The objective is to find, among 12 crystals that contain nitrogen, a crystal whose density is 8.928 g/cm³ within 0.400 g/cm³. Each candidate is calculated separately with RPBE in VASP 6.6.1.

Each candidate is listed below together with its known mean atomic mass.

```
candidate  structure  mean atomic mass (u)
TaN           I4_1md                  97.5
ScAlN2          Pmmn                  25.0
Nb4Si2CN       P-3m1                  56.7
Sc3In2N5      I4/mmm                  43.5
Nb4Al2CN       P-3m1                  56.5
Co3InN         Pm-3m                  61.1
AlGaSbN        P-6m2                  58.1
WN2            P-6m2                  70.6
TiN        NiAs type                  30.9
TaWN2           Pmm2                  98.2
ScTiN2          Pmmn                  30.2
TaNbN2           P-6                  75.5
```

Previous results for crystals that contain nitrogen suggest that a higher mean atomic mass is mostly accompanied by a higher density. The next candidate is chosen on this basis. The search begins with Nb4Si2CN. Its density is calculated as 6.626 g/cm³. To raise the result, the next crystal has a higher mean atomic mass: WN2, at 70.6 u. Its calculation gives 11.983 g/cm³. From a straight line through the previous two results, the target should lie at a mean atomic mass of about 62.7 u. The nearest remaining crystal, Co3InN at 61.1 u, gives 8.678 g/cm³. The search concludes with Co3InN, whose value of 8.678 g/cm³ is within tolerance of the target of 8.928 g/cm³.